Identifying a crystal among crystals of two elements with a required maximum zone-centre phonon frequency without LO shift

Which of 11 crystals of two elements has a maximum zone-centre phonon frequency without LO shift of 233 cm⁻¹, within 20 cm⁻¹? The maximum zone-centre phonon frequency without LO shift is calculated for one candidate at a time with PET-MAD-S 1.6+D3(BJ) in UPET 0.3.1. For each candidate, the mean nearest-neighbour distance has already been calculated. These values are as follows.

```
candidate,structure,mean nearest-neighbour distance (Å)
TiSe5,Cmcm,2.4953
AlN,zinc blende,1.8861
PtO,P4_2/mmc,2.0361
GaSe,P-6m2,2.4478
ZnTe,wurtzite,2.6287
InSe,P6_3/mmc,2.6423
K2Te,antifluorite,3.4978
GaN,wurtzite,1.9396
SnO2,rutile,2.0525
AgCl,wurtzite,2.5745
RuP2,Pnnm,2.2603
```

For crystals of two elements, previous results indicate that the maximum zone-centre phonon frequency without LO shift is mostly lower where the mean nearest-neighbour distance is larger. The choice of candidates is guided accordingly.

1. The first result, for TiSe5, is 335 cm⁻¹.
2. Being too high, the last result points to a larger mean nearest-neighbour distance. ZnTe, with 2.6287 Å, is calculated next and gives 186 cm⁻¹.
3. The straight line through the two most recent results reaches the target near a mean nearest-neighbour distance of 2.5866 Å. AgCl, with 2.5745 Å, is the closest candidate left. Its result is 213 cm⁻¹.

This is the crystal that was sought, and the search ends here.